To find which of 13 crystals that contain caesium comes within 0.0400 Å of a mean nearest-neighbour distance of 3.2238 Å, I ran LAK in VASP for one candidate at a time. The mean atomic mass of each candidate is already known and is listed below.

| candidate | mean atomic mass (u) |
|---|---|
| CsZnP (P-6m2) | 76.42 |
| Cs2CdSeSO6 (R3m) | 53.20 |
| Cs2Cd2Br3Cl3 (R-3m) | 83.67 |
| Cs2Cd2Br5Cl (I4/mmm) | 92.56 |
| CsSnF3 (R3c) | 61.72 |
| CsBaBr3 (Pnma) | 101.99 |
| CsMgBr3 (P6_3/mmc) | 79.39 |
| CsPbBr3 (cubic perovskite) | 115.96 |
| CsZnSb (P-6m2) | 106.68 |
| Cs2AgAsCl6 (Fm-3m) | 66.13 |
| CsK (CsCl type) | 86.00 |
| Cs2AgSbBr6 (Fm-3m) | 97.49 |
| CsLuSe2 (R-3m) | 116.46 |

The choice of candidates rests on earlier results for crystals that contain caesium: those with a higher mean atomic mass mostly have a larger mean nearest-neighbour distance.

I started with Cs2AgAsCl6. Its mean nearest-neighbour distance comes out as 2.7875 Å.

Too low. I moved to a higher mean atomic mass with CsMgBr3 (79.39 u), which gives 2.9062 Å.

A linear estimate through the last two results puts the mean atomic mass at about 114.87 u. The nearest remaining crystal, CsPbBr3 at 115.96 u, gives 3.2340 Å.

This is the crystal in question. The search is finished after three runs.